This entry searches 11 antimony-doped crystals for one with a substitution energy of 6.26 eV, allowing 0.08 eV. I calculate candidates in turn with PBEsol, using VASP 6.6.1.

The distance to the site's neighbours of each candidate is known from earlier calculations and is listed below.

```
candidate	crystal structure	defect	mean distance to neighbours (Å)
MnS	R-3m	Sb-doped, cell of 28 atoms	2.7212
NaPt2Se3	P6_3mc	Sb-doped, cell of 24 atoms	2.5820
In2Fe2SeC	P4mm	Sb-doped, cell of 24 atoms	2.5558
Al4GaInAs6	C222	Sb-doped, cell of 24 atoms	2.6176
ZnCo2S4	spinel	Sb-doped, cell of 28 atoms	2.5230
AlGaIn3P5	R3m	Sb-doped, cell of 40 atoms	2.6358
Si4GeC3	Amm2	Sb-doped, cell of 32 atoms	2.4132
Si2N2O	Cmc2_1	Sb-doped, cell of 30 atoms	2.0390
ScAuSn	half-Heusler	Sb-doped, cell of 24 atoms	2.8089
TiPdGe	P-62m	Sb-doped, cell of 27 atoms	2.6740
Mg8SiGe3	Pm-3m	Sb-doped, cell of 24 atoms	2.9111
```

Earlier results for antimony-doped crystals show that those with a larger distance to the site's neighbours mostly have a lower substitution energy. This guides the choice of the next candidate.

1. First candidate: Sb-doped Al4GaInAs6, with a substitution energy of 0.80 eV.
2. Too low, so I pick Sb-doped Si4GeC3, whose distance to the site's neighbours is smaller at 2.4132 Å. Its result is 1.85 eV.
3. Below target. The next choice is Sb-doped Si2N2O, with a smaller distance to the site's neighbours of 2.0390 Å, giving 6.21 eV.

The search is complete after three runs, since this crystal is the one that was looked for.